# Formation energy target across crystals that contain iodine

Target: formation energy of -1.353 eV/atom, tolerance 0.040 eV/atom, among 10 crystals that contain iodine. Formation energy is computed per candidate, using PET-OMat-S in UPET.

Mean nearest-neighbour distance of the candidates, from earlier calculations:

```
candidate,structure,mean nearest-neighbour distance (Å)
K2PtI6,Fm-3m,3.000
Cs2SnPbI6,P4/m,3.348
CsSnI2Cl,Pmmm,3.237
InCuPI,I2_12_12_1,2.460
NaGeI3,R3m,2.848
Ag2IBr,C2/m,2.893
Ca2PI,R-3m,2.996
KSnI3,cubic perovskite,3.389
Cd4Sb6ICl,C2,2.808
K3BaSe2I,P4/mmm,3.379
```

Earlier results for crystals that contain iodine show that a larger mean nearest-neighbour distance mostly comes with a lower formation energy. This guides the choice of candidate.

Starting with CsSnI2Cl, the formation energy comes out as -1.224 eV/atom. This is too high, so a crystal with a larger mean nearest-neighbour distance comes next: K3BaSe2I, whose mean nearest-neighbour distance is 3.379 Å. It gives -1.358 eV/atom. Target met. This crystal ends the search after two runs.